Among 13 crystals that contain magnesium, one with a Debye temperature of 442 K within 10 K is sought. Candidates are calculated one after the other with PBEsol using VASP 6.6.1. The volume per atom of each candidate is known from earlier calculations and is listed in the following table.

\begin{tabular}{lrr}
\hline
candidate & structure & volume per atom (Å³) \\
\hline
Mg3ZnS4 & P-43m & 21.7 \\
Mg3Hg2Se5 & I-4m2 & 27.3 \\
MgCd3Te4 & P-43m & 34.0 \\
Mg3Hg2S5 & I-4m2 & 23.7 \\
Mg3Sb2 & C2/m & 25.8 \\
MgScInC2 & P-4m2 & 15.9 \\
MgCd4Se5 & I-4m2 & 27.8 \\
Ba2Mg4Sb3As & Cm & 30.3 \\
Mg2Cd3Se5 & I-4m2 & 27.4 \\
Mg3CdTeS3 & P3m1 & 25.5 \\
Mg4SiGeO8 & F-43m & 9.7 \\
Mg2Hg2Se3S & Fmm2 & 26.6 \\
MgZn3F8 & Immm & 11.5 \\
\hline
\end{tabular}

Among crystals that contain magnesium, a larger volume per atom has generally been found to accompany a lower Debye temperature in earlier results. The selection of candidates is guided accordingly.

The calculation for Mg3ZnS4, taken first, gives 344 K. This value is too low, so a crystal with a smaller volume per atom is considered next: MgScInC2, whose volume per atom is 15.9 Å³. It gives 395 K. Since the result falls short of the target, the next candidate is chosen with a smaller volume per atom. This is MgZn3F8, with a volume per atom of 11.5 Å³, and its calculation yields 435 K. The deviation from the target lies within the tolerance. This crystal is accordingly the one sought, found after three runs.